Which of 12 crystals of space group Imm2 that contain sulfur reaches an effective electron mass of 0.215 mₑ within 0.007 mₑ? We answer this by calculating each candidate in turn with PBEsol in VASP 6.6.1. The following table collects the minimum direct gap of the candidates, taken from earlier calculations.

| candidate | minimum direct gap (eV) |
|---|---|
| In2Se2S | 0.69 |
| Mg7Se6S | 2.53 |
| MgPb2SeS2 | 1.02 |
| Zn3SeS2 | 1.71 |
| Zn5TeSe3S | 1.02 |
| Zn2HgSe2S | 0.37 |
| Cd5Te2Se2S | 0.42 |
| Zn7Se6S | 1.28 |
| Mg3Zn4Se4S3 | 1.81 |
| ZnCdHgS3 | 0.60 |
| Cd3Pb2SeS4 | 1.09 |
| Mg5Te2Se2S | 1.95 |

Earlier work on crystals of space group Imm2 that contain sulfur shows the effective electron mass mostly rising together with the minimum direct gap, so candidates with a larger minimum direct gap are expected to have a larger effective electron mass. For ZnCdHgS3, the first candidate, we obtain an effective electron mass of 0.082 mₑ. Too low. The next candidate, MgPb2SeS2, has a larger minimum direct gap (1.02 eV) and yields 0.217 mₑ. This crystal is the one the search looks for, so it ends here.